The aim is to find, among 13 yttrium-doped crystals, a crystal whose maximum gap near the Fermi level is 0.6 eV within 0.1 eV. We calculate one candidate after another, using r2SCAN+rVV10 in the unnamed plane-wave code.

From earlier calculations, the distance to the site's neighbours of each candidate is already known, and the table below lists these values.

```
candidate  crystal structure                     defect  mean distance to neighbours (Å)
SrTiO3                I4/mcm  Y-doped, cell of 40 atoms                           2.6721
Mg2Zn5O7                 R3m  Y-doped, cell of 42 atoms                           2.1337
ScInTe3               Cmc2_1  Y-doped, cell of 30 atoms                           3.0689
WO3                   P4/nmm  Y-doped, cell of 32 atoms                           2.1541
SnS2                  P6_3mc  Y-doped, cell of 24 atoms                           2.6912
CaSc2O4                 Cmcm  Y-doped, cell of 42 atoms                           2.3321
BaZrO3                I4/mcm  Y-doped, cell of 40 atoms                           2.2064
Zn3CdO4                   Cm  Y-doped, cell of 32 atoms                           2.1598
BaTiO3                  P4mm  Y-doped, cell of 40 atoms                           2.7480
GeSb2Te4                 R3m  Y-doped, cell of 28 atoms                           3.0607
Ba3P4                   Fdd2  Y-doped, cell of 28 atoms                           3.0697
InSe                   P-6m2  Y-doped, cell of 32 atoms                           2.7893
ScTaO4                  P2/c  Y-doped, cell of 24 atoms                           2.2371
```

Among yttrium-doped crystals, a larger distance to the site's neighbours has mostly gone together with a smaller maximum gap near the Fermi level in earlier results. This helps us decide which candidate to try.

1. Starting with Y-doped Zn3CdO4, we get 0.8 eV.
2. The value is too high. Y-doped BaZrO3 has a larger distance to the site's neighbours, namely 2.2064 Å, so it comes next, giving 3.9 eV.
3. For Y-doped BaZrO3 the result moved the wrong way, against the rule of thumb, which shows that the distance to the site's neighbours does not settle everything. The search continues. To bring the result down, we choose Y-doped Ba3P4, whose distance to the site's neighbours is larger at 3.0697 Å. The calculation gives 0.6 eV.

Its value matches the target of 0.6 eV within the tolerance, so this is the crystal the search was meant to find.